At which share of F replaced by Cl does the density of BiF3 (ReO3 type) reach 4.19 g/cm³, within 0.07 g/cm³? Calculations with r2SCAN in VASP answer this. Only a discrete set of settings can be examined here, namely 0, 33.3, 66.7, 83.3 and 100 %.

We begin at 66.7 % and obtain 3.77 g/cm³.
The result falls short of the target. One run cannot show the direction, so we try 33.3 % as well and obtain 4.24 g/cm³.
The target of 4.19 g/cm³ is thus met within the tolerance, and the search ends.